**Adjustment of biaxial strain in the (001) plane to reach a set c-axis lattice thermal conductivity at 300 K for GaBAs2 (P-4m2)**

For GaBAs2 (P-4m2), the biaxial strain in the (001) plane giving a c-axis lattice thermal conductivity at 300 K of 45 W/(m K), to within 1 W/(m K), was sought through a series of calculations with PET-MAD-S 1.6 in UPET. The runs were restricted to the following settings: -1, 0, +1 and +2 %.

At -1 %, the starting point, the result was 55 W/(m K). At the outermost setting, the first run had returned a value above the target. The search continued on the one remaining side with 0 %, which gave 52 W/(m K). The straight line through the two most recent results crossed the target near +2.3 %. At +2 %, the nearest available setting, the result was 45 W/(m K). This met the tolerance, and the search stopped after three runs.